The aim of this series of runs is to find the share of Li replaced by Na at which the lattice parameter c of LiAlO2 (P4_12_12) reaches 6.27 Å, within 0.04 Å. Each run is a PBEsol calculation in VASP 6.6.1. Runs can be carried out at 0, 25, 50, 75 and 100 % and at no other settings.

The initial run is made at 25 % and gives 6.49 Å.

Being too high, this first value calls for a second run to find the direction. At 50 % the result is 6.68 Å.

The last step went the wrong way, so the next run is made on the other side, at 0 %, and gives 6.26 Å.

The result falls within the tolerance around the target 6.27 Å, which ended the search after three runs.